Progress on finding the biaxial strain in the (0001) plane that gives Zr5Al2C3 (R-3m) the wanted density

Using PBEsol in the unnamed code, we searched for the biaxial strain in the (0001) plane that brings the density of Zr5Al2C3 (R-3m) to 5.689 g/cm³, with a tolerance of 0.008 g/cm³. Our runs are restricted to -1, -0.5, 0, +0.5 and +1 %, which means any answer must come from among these points.

The search opened with a run at 0 %, which gave 5.606 g/cm³. The value obtained so far was too low, and since stretching a crystal usually lowers its density, the search moved to -1 %, which gave 5.687 g/cm³. Since this is within the tolerance, the search was complete.